The minimum direct gap of BaTiO3 (Amm2) depends on the biaxial strain in the (001) plane. Runs with PBE in CP2K are used to find where it comes to 2.72 eV, within 0.01 eV. Runs can only be done at -3, -2, -1 and 0 %. Nothing in between is available.

A first run at -1 % gives a value of 2.81 eV. Too high so far, and one run alone gives no direction. At 0 %, the second run yields 2.84 eV. The value moved away from the target. Turning to the other side, at -2 %, gives 2.76 eV. A straight line through the last two runs reaches the target at about -3.0 %. The nearest available setting is -3 %, which gives 2.72 eV. The target of 2.72 eV is met within the tolerance, and the search finishes after four runs.

For reference, the runs are collected here in the order in which they were carried out.

```
strain (%)  minimum direct gap (eV)
-1                             2.81
0                              2.84
-2                             2.76
-3                             2.72
```